### Finding a target density among crystals of space group Cm

We search 12 crystals of space group Cm for a density of 7.0 g/cm³, within 0.1 g/cm³, calculating one candidate at a time with Stillinger-Weber in LAMMPS.

For each candidate, the table gives the known mean atomic mass.

```json
[
  {"candidate": "Zn7HgSe2S6", "mean atomic mass (u)": 63},
  {"candidate": "Zn2CdTe2S", "mean atomic mass (u)": 88},
  {"candidate": "Zn3Cd3SeS5", "mean atomic mass (u)": 64},
  {"candidate": "Zn3HgTeS3", "mean atomic mass (u)": 78},
  {"candidate": "ZnCd2Hg3Te6", "mean atomic mass (u)": 138},
  {"candidate": "Zn3HgTe4", "mean atomic mass (u)": 113},
  {"candidate": "Cd6SeS5", "mean atomic mass (u)": 76},
  {"candidate": "Zn4Te3S", "mean atomic mass (u)": 85},
  {"candidate": "Zn2Cd3S5", "mean atomic mass (u)": 63},
  {"candidate": "Cd3Te2Se", "mean atomic mass (u)": 112},
  {"candidate": "Cd3HgTe3Se", "mean atomic mass (u)": 125},
  {"candidate": "Zn4CdSeS4", "mean atomic mass (u)": 58}
]
```

The choice follows a trend seen in earlier results for crystals of space group Cm. Those with a higher mean atomic mass mostly have a higher density.

1. Our first choice, Zn4CdSeS4, yields 4.5 g/cm³.
2. We need a higher value, so we choose ZnCd2Hg3Te6, with a higher mean atomic mass of 138 u. Its result is 7.0 g/cm³.

This crystal meets the requirement, and we end the search.